This search looks for the share of K replaced by Cs at which KS (P-62m) has a volume per atom of 32.348 Å³, within 0.500 Å³. Each run uses r2SCAN in VASP. Runs are available only at 0, 16.7, 50, 83.3 and 100 %.

At 83.3 %, the first run gives 38.567 Å³. The result is too high. To learn the direction, a second run is made at 50 %. It gives 35.814 Å³. The value moved toward the target but fell short. So the next run goes further, to 16.7 %. It gives 32.097 Å³. No further runs are needed. The tolerance is met. Interpolation between the runs puts an exact 32.348 Å³ at about 18.9 %.